Li2S (antifluorite) and share of Li replaced by K: a step-by-step search for a wanted volume per atom

The task is to find the share of Li replaced by K at which Li2S (antifluorite) has a volume per atom of 33.323 Å³, give or take 0.800 Å³. We use PET-OMAD-S in UPET and try one setting after another. Only 0, 37.5, 50, 87.5 and 100 % are available as settings for the runs, and any answer must be chosen from among them.

Our first calculation, at 87.5 %, yields 30.851 Å³. That lies below the target, and one run alone cannot tell us the direction. A second run at 100 % gives 32.880 Å³. That result is close enough to the target, 33.323 Å³, and the search ends after two runs.